# Searching crystals of space group Fmm2 for a target minimum direct gap

We look for a crystal with a minimum direct gap of 8.9 eV, give or take 0.3 eV, among 9 crystals of space group Fmm2. Each candidate is calculated in turn with GLLB-SC in GPAW 26.7.0. We took the structures as relaxed with PBEsol and did not relax them again.

The mean atomic mass is known beforehand for all candidates and is given in the following table.

| candidate | mean atomic mass (u) |
|---|---|
| Na2Ga2Te3Se | 80.90 |
| Mg2Cd2Te3Se | 91.90 |
| HfSi3O8 | 32.56 |
| Ga2In2As3P | 78.10 |
| Al2Ga2SbAs3 | 67.49 |
| Ga2Tl2Te3Se | 126.25 |
| Si3Ge2C3 | 33.19 |
| ZrSi3O8 | 25.29 |
| Si3SnO8 | 27.58 |

In crystals of space group Fmm2, as earlier results show, the minimum direct gap mostly decreases as the mean atomic mass becomes higher. This served as our guide in the search.

Our first candidate, Ga2Tl2Te3Se, gives a minimum direct gap of 0.9 eV.

The result is below the target. We therefore pick Si3Ge2C3, whose mean atomic mass is lower at 33.19 u, and obtain 1.0 eV.

Since the value is too low, the next choice is ZrSi3O8, with a lower mean atomic mass of 25.29 u. Its result is 9.0 eV.

This is within the tolerance of the target value, so this crystal is the one we wanted and no further candidates need to be checked.